Target: a change in volume per atom of 0.622 % (within 0.060 %) among 14 chlorine-doped crystals that contain selenium. Candidates are calculated one at a time with r2SCAN+D3(BJ) using VASP 6.6.1.

The table lists the distance to the site's neighbours of every candidate, taken from earlier calculations.

| candidate | crystal structure | defect | mean distance to neighbours (Å) |
|---|---|---|---|
| Mo2TeSeS2 | P3m1 | Cl-doped, cell of 24 atoms | 2.531 |
| W4Te2Se3S3 | P3m1 | Cl-doped, cell of 36 atoms | 2.484 |
| W2SeS3 | P3m1 | Cl-doped, cell of 24 atoms | 2.518 |
| TiSnSe4 | P3m1 | Cl-doped, cell of 24 atoms | 2.615 |
| BiSbTe2Se | R3m | Cl-doped, cell of 30 atoms | 3.012 |
| ZrHfSeS3 | P3m1 | Cl-doped, cell of 24 atoms | 2.673 |
| WMoSe4 | Pmma | Cl-doped, cell of 24 atoms | 2.525 |
| Bi4Se3 | R-3m | Cl-doped, cell of 28 atoms | 2.939 |
| TiSnSe2S2 | P3m1 | Cl-doped, cell of 24 atoms | 2.731 |
| NbW3SeS7 | P3m1 | Cl-doped, cell of 36 atoms | 2.519 |
| Ga4TeSe2S | P3m1 | Cl-doped, cell of 32 atoms | 2.633 |
| Pt2SnSe6 | P-3m1 | Cl-doped, cell of 36 atoms | 2.573 |
| Ga2TeSe | P-6m2 | Cl-doped, cell of 32 atoms | 2.569 |
| Pt4Se5S3 | P3m1 | Cl-doped, cell of 36 atoms | 2.574 |

Among chlorine-doped crystals that contain selenium, a larger distance to the site's neighbours has mostly gone with a larger change in volume per atom in earlier results. The choice of the next candidate relies on this, within chlorine-doped crystals that contain selenium only.

A first calculation for Cl-doped BiSbTe2Se yields 0.721 %.

The next candidate, Cl-doped Bi4Se3, has a smaller distance to the site's neighbours of 2.939 Å and gives 0.602 %.

The value lies within the tolerance, so this crystal is the answer to the search.